**The share of Ga replaced by Al needed for a chosen mean nearest-neighbour distance in GaN (wurtzite)**

The question is at which share of Ga replaced by Al the mean nearest-neighbour distance of GaN (wurtzite) reaches 1.891 Å, within 0.002 Å. We answer it with PBEsol+D3(BJ) calculations in GPAW 26.7.0. Only 0, 33.3, 66.7, 83.3 and 100 % are possible settings for a run here.

We start at 66.7 % and get 1.896 Å. That is too high. One run does not tell us which way to go, so we try 100 % next and get 1.885 Å. A straight line through the last two runs reaches the target at about 82 %. The nearest available setting is 83.3 %, and it gives 1.891 Å. That is inside the tolerance. No further runs are needed.